This section seeks the thickness of a film with (100) faces that brings the minimum direct gap of MgZn3S4 (Pmn2_1) to 2.80 eV within 0.02 eV, using a series of PBEsol calculations in Quantum ESPRESSO 7.5. The set of settings at which calculations were possible is limited to 3.8, 5.7, 7.7 and 9.6 Å.

The starting point is 5.7 Å, for which the calculation returns 2.87 eV.

The result exceeds the target, but one run alone does not show which way to move. A second run at 7.7 Å gives 2.81 eV. With this result inside the tolerance, the search is complete after two runs.